Candidates are taken from 15 crystals that contain tellurium and calculated one by one with SevenNet 0.13.0 at the SevenNet-l3i5+D3(BJ) level, until one has a mean nearest-neighbour distance within 0.0200 Å of 2.7952 Å. Mean atomic mass is already known for each candidate:

| candidate | mean atomic mass (u) |
|---|---|
| Al2TeSe (R3m) | 65.13 |
| BaMgTeSe (R3m) | 92.05 |
| Mg8TeSeS6 (Cm) | 37.09 |
| MgCdTe2 (I-42d) | 97.98 |
| Sb4Te3Se3 (Cm) | 110.68 |
| Sb2Te3 (R-3m) | 125.26 |
| GaInTe2 (P6_3mc) | 109.94 |
| Bi2Sb2Te5Se (Cm) | 137.85 |
| AlAgTe2 (I-42d) | 97.51 |
| Mg4TeSe3 (Cm) | 57.72 |
| ZnTe (P6_3mc) | 96.49 |
| BeTe (zinc blende) | 68.31 |
| Al6TeSe2S3 (Cm) | 45.30 |
| Sb2Te2Se (R-3m) | 115.54 |
| SbAsTe2S (C2/m) | 96.79 |

Among crystals that contain tellurium, a higher mean atomic mass has mostly gone with a larger mean nearest-neighbour distance in earlier results, and the search uses this.

The search starts with BeTe, which gives 2.4173 Å. The value is too low. Sb2Te2Se, whose mean atomic mass is higher at 115.54 u, is calculated next and gives 2.9817 Å. Linear estimate from the last two results: mean atomic mass ≈ 99.93 u. Nearest remaining candidate: MgCdTe2 (97.98 u), result 2.7845 Å. This crystal is the one that was looked for.